## Finding the biaxial strain in the (100) plane that gives Cs2Rb2BrCl3 (P4mm) a target band gap

Calculations with PBE in the unnamed plane-wave code are used to find out at which biaxial strain in the (100) plane the band gap of Cs2Rb2BrCl3 (P4mm) equals 4.48 eV, to within 0.01 eV. Only the settings -0.8, 0, +0.8 and +1.6 % can be computed.

Starting at −0.8 %, the calculation returns 4.62 eV. Because the first run was made at an extreme setting and came out too high, every remaining choice lies on one side of it. The workflow therefore moves to 0 %, and this run returns 4.58 eV. A linear estimate from the last two results places the target near +2.00 %. The next run is therefore at +1.6 %, the closest setting available, and it gives 4.48 eV. With this result inside the tolerance, the workflow stops, having used three runs in total.